Finding the strain along [100] under uniaxial stress that gives Sr2HfRuO6 (I4/m) its target volume per atom

At which strain along [100] under uniaxial stress does the volume per atom of Sr2HfRuO6 (I4/m) hit 13.340 Å³, within 0.006 Å³? We find out by running SevenNet-l3i5 calculations in SevenNet. For this study, runs are limited to 0, +0.8, +1.6 and +2.4 %, with nothing in between.

Starting point: 0 %, which gives 13.222 Å³. So far the result is too low. We know that stretching a crystal usually gives it more volume, so that points to +0.8 % as the next setting. It gives 13.262 Å³. From the last two runs, a linear estimate lands at about +2.36 %. The closest setting we can use is +2.4 %. Result: 13.344 Å³. That result is within the tolerance, which wraps up the search after three runs.